For Mg2GeSnP4 (I-4), the formation energy is to reach -0.3981 eV/atom, within 0.0008 eV/atom. The share of P replaced by As needed for this is found with r2SCAN calculations in the unnamed plane-wave code. The available runs are limited to 0, 25, 50, 75 and 100 %.

At 75 %, the first run gives -0.3902 eV/atom. This is above the target. A second run, at 100 %, is needed to find the direction. It gives -0.3881 eV/atom. The direction was wrong. The next run is therefore at 50 %. It gives -0.3923 eV/atom.

The result moved the right way, not far enough. The search goes on to 0 %, which gives -0.4042 eV/atom. A linear estimate from the last two runs puts the target near 26 %. The closest available setting is 25 %, which gives -0.3981 eV/atom. With this, the target is reached. Five runs were needed in total.